The task is to find the pressure at which SrHfO3 (I4/mcm) has a density of 7.80 g/cm³, within 0.02 g/cm³. The runs use PBEsol in the unnamed code. The set of possible settings is fixed. It consists of 0, 0.7, 1.5 and 7.5 GPa.

First run: 0 GPa, giving 7.72 g/cm³. Because pressure raises the density and the current value is too low, the next setting to try is 1.5 GPa. This yields 7.80 g/cm³. The tolerance is met. The search stops here.